## Screening crystals that contain gallium for a target elastic constant C11

Goal: among 11 crystals that contain gallium, find one with an elastic constant C11 of 88.27 GPa within 9.00 GPa. The elastic constant C11 is computed with SevenNet-l3i5 in SevenNet for one candidate after another. For each candidate, the formation energy is known from earlier calculations:

```
candidate    structure  formation energy (eV/atom)
GaInS2          P4/mmm                     −0.4061
Ga3Te2S          P-3m1                     −0.2402
Sr3Ga            Fm-3m                     −0.0195
YAl2GaO6            R3                     −2.7812
Al2GaF9         P4/mmm                     −3.2560
AlGaFePd          P4mm                     −0.5238
Al2Ga4As3P3       P3m1                     −0.4343
GaAuPdSn          P3m1                     −0.3461
AlGa3As2P2       P-4m2                     −0.4400
GaW4Se8          F-43m                     −0.4425
AlGa4InN6         P3m1                     −0.5247
```

Earlier results for crystals that contain gallium show that those with a higher formation energy mostly have a lower elastic constant C11. This relation guides the choice among the candidates.

1. The first calculation, for Sr3Ga, gives an elastic constant C11 of 15.58 GPa.
2. That is too low, so the next candidate should have a lower formation energy. I chose AlGa4InN6, whose formation energy is −0.5247 eV/atom. It gives 286.04 GPa.
3. A straight line through the last two results puts the target at a formation energy of about −0.1553 eV/atom. Of the remaining candidates, Ga3Te2S comes nearest (−0.2402 eV/atom), and it gives 66.94 GPa.
4. Linear estimate from the last two results: a formation energy of about −0.2679 eV/atom. Nearest remaining candidate: GaAuPdSn, with −0.3461 eV/atom. Result: 86.63 GPa.

This is the crystal I was looking for, so the search ends here.